# Searching crystals that contain oxygen for a target minimum direct gap

The task: find one of 16 crystals that contain oxygen whose minimum direct gap is 3.495 eV, within 0.100 eV. We calculate candidates one by one with PBE in GPAW. PBEsol provides the relaxed structures. The calculations here start from them. The mean atomic mass of every candidate is already known. The table lists it.

| candidate | structure | mean atomic mass (u) |
|---|---|---|
| HfSiGeSnO8 | I-4m2 | 43.8 |
| TiSiPb2O6 | P4/mmm | 58.6 |
| Pb2OF5 | C2/m | 65.7 |
| Sc2SnPbO6 | R3 | 51.2 |
| Si3SnO8 | P-4 | 27.6 |
| ZrWO5 | I4mm | 50.7 |
| Zr3SiO8 | C2/m | 35.8 |
| SnO2 | P4_2/nmc | 50.2 |
| In2O3 | Ia-3 | 55.5 |
| GeTe2O6 | P2_1/c | 47.1 |
| Y2Si3N4O3 | P-42_1m | 30.5 |
| Na2TaNbO6 | Pmm2 | 41.6 |
| LuAl2InO6 | Cm | 44.0 |
| Li8HfO6 | R-3 | 22.0 |
| ZrTi3O8 | Pmmm | 30.2 |
| Sr2PtTeO6 | C2/m | 59.4 |

We draw on earlier results for crystals that contain oxygen. In these, a higher mean atomic mass mostly means a smaller minimum direct gap. That steers the choice. The search begins with Li8HfO6, at a minimum direct gap of 5.704 eV. This is too high. So we pick a crystal with a higher mean atomic mass: HfSiGeSnO8, with 43.8 u. It gives 3.014 eV. The last two results give a linear estimate: a mean atomic mass of about 39.9 u. We take Na2TaNbO6, at 41.6 u, as the nearest remaining candidate. It gives 2.188 eV. The rule of thumb fails for Na2TaNbO6. Its value moves the wrong way. The mean atomic mass explains only part of the trend. The search continues. We need a higher value, so we move to a lower mean atomic mass. Si3SnO8 has 27.6 u and gives 3.996 eV. The linear estimate gives a mean atomic mass of about 31.5 u. Of the crystals left, Y2Si3N4O3 lies nearest, at 30.5 u. We get 3.529 eV. This crystal meets the target. No further calculation is needed.